Finding a crystal with a target surface energy among films that contain tin

Among 15 films that contain tin, which has a surface energy of 1.4 J/m², within 0.1 J/m²? To find out, we calculated the surface energy of one candidate at a time with r2SCAN in VASP 6.6.1.

The table below gives the mean nearest-neighbour distance for each candidate, as obtained in earlier calculations.

```
candidate,crystal structure,film,mean nearest-neighbour distance (Å)
GeSn2N4(010),P2_1/m,6.6 Å,1.8835
SnS2(001),Fd-3m,7.8 Å,2.5160
Ge4SnTe4Se(11-20),R3m,8.4 Å,2.7324
Sn2TeSe(11-20),R-3m,6.5 Å,2.9454
PtSn4(001),Ccce,6.4 Å,2.6489
SnSe(001),rock salt,15.0 Å,2.8449
SnAs(110),rock salt,8.1 Å,2.7191
GeSnSe2(110),Cmc2_1,4.2 Å,2.6032
HfSnO4(100),C2/m,15.8 Å,2.0459
Ni3Sn4(001),C2/m,15.0 Å,2.5597
Cu2PdSn(010),P2_1/m,6.6 Å,2.6300
HfNiSn(110),half-Heusler,6.5 Å,2.5674
GeSnSb2Te5(010),Cm,12.4 Å,2.8123
Rb2SnBr6(111),Fm-3m,12.3 Å,2.8564
AuSn(110),CsCl type,7.4 Å,2.9925
```

Among films that contain tin, a larger mean nearest-neighbour distance mostly goes with a lower surface energy, according to earlier results. This guides which candidate to try next. Starting with AuSn(110), we obtain a surface energy of 0.4 J/m². This is below the target, so we turned to SnS2(001), whose mean nearest-neighbour distance of 2.5160 Å is smaller. Its result is 0.4 J/m². Too low a value calls for a smaller mean nearest-neighbour distance. The next candidate is HfSnO4(100), at 2.0459 Å, and it gives 1.4 J/m². That matches the target of 1.4 J/m², so this is the crystal sought, found after three runs.